This search asks at which pressure Cr2O3 (R-3c) reaches a density of 5.08 g/cm³, within 0.01 g/cm³. UPET with PET-OMat-S supplies the values. Only the settings 0, 2.5, 5, 7.5 and 10 GPa are available for a run, and the search stays within them.

A first run at 0 GPa returns 4.90 g/cm³. At this point the value is too low. The next run uses 2.5 GPa, because pressure raises the density, and it gives 4.96 g/cm³. A straight line through the last two runs reaches the target at about 7.5 GPa. The nearest available setting is 7.5 GPa, and it gives 5.08 g/cm³. This lies within the tolerance, so the search stops after three runs.